Search over biaxial strain in the (001) plane for a target Fermi velocity of AlCoRuSn (P4mm)

The aim was to find the biaxial strain in the (001) plane that brings the Fermi velocity of AlCoRuSn (P4mm) to 4.449 ×10⁵ m/s, within 0.020 ×10⁵ m/s. I calculated it with PBE in GPAW. The answer has to come from runs at -2, -1, 0, +1 and +2 %, as I cannot run at any other setting.

A first calculation at -2 % gives 3.917 ×10⁵ m/s. My first run used a setting at one end of the range, and its value came out too low. That leaves only the settings on one side, so I ran -1 % next. It gives 4.077 ×10⁵ m/s.

The linear estimate from the last two runs is about +1.3 %. I used +1 %, the nearest setting available, and it gives 4.400 ×10⁵ m/s. Since the step went the right way but stopped short, I continued to +2 %, which gives 4.445 ×10⁵ m/s. With this result the search is finished, after four runs in total.